### Screening films that contain aluminium by ionisation energy

I am looking for a crystal among 10 films that contain aluminium whose ionisation energy is 3.26 eV, within 0.10 eV. Each candidate is calculated in turn with BLYP in SIESTA. The crystal structures had been relaxed with PBEsol before these calculations.

Earlier calculations already give the band gap for every candidate. These values are collected in the following table.

```json
[
  {"candidate": "Al3As2P(100)", "crystal structure": "I-4m2", "film": "7.9 Å", "band gap (eV)": 1.36},
  {"candidate": "Sc3AlN4(010)", "crystal structure": "C2/m", "film": "7.7 Å", "band gap (eV)": 0.60},
  {"candidate": "Y3Al3S2O7(11-20)", "crystal structure": "–", "film": "8 Å, S at the surface", "band gap (eV)": 3.10},
  {"candidate": "Al4C3(11-20)", "crystal structure": "R-3m", "film": "6.7 Å", "band gap (eV)": 1.53},
  {"candidate": "GaAlAs2(11-20)", "crystal structure": "R3m", "film": "16.0 Å", "band gap (eV)": 1.14},
  {"candidate": "Sc2AlInN4(010)", "crystal structure": "Cm", "film": "7.8 Å", "band gap (eV)": 0.49},
  {"candidate": "Y3Al3Se2O7(11-20)", "crystal structure": "–", "film": "8 Å, Se at the surface", "band gap (eV)": 2.65},
  {"candidate": "ScAlN2(010)", "crystal structure": "C2/m", "film": "7.6 Å", "band gap (eV)": 0.71},
  {"candidate": "YAlO3(11-20)", "crystal structure": "–", "film": "8 Å, O at the surface", "band gap (eV)": 4.17},
  {"candidate": "AlGaO3(0001)", "crystal structure": "R-3", "film": "17.7 Å", "band gap (eV)": 3.90}
]
```

Earlier results for films that contain aluminium show that those with a larger band gap mostly have a higher ionisation energy. This guides the choice of the next candidate.

The calculation for Sc3AlN4(010), the first candidate, gives 2.89 eV.

That is too low, so the next candidate should have a larger band gap: GaAlAs2(11-20), with 1.14 eV. It gives 4.81 eV.

The last two results, on a straight line, call for a band gap near 0.70 eV. ScAlN2(010) comes closest with 0.71 eV and gives 3.31 eV.

So this is the crystal that fits the target of 3.26 eV. The search ends after three runs.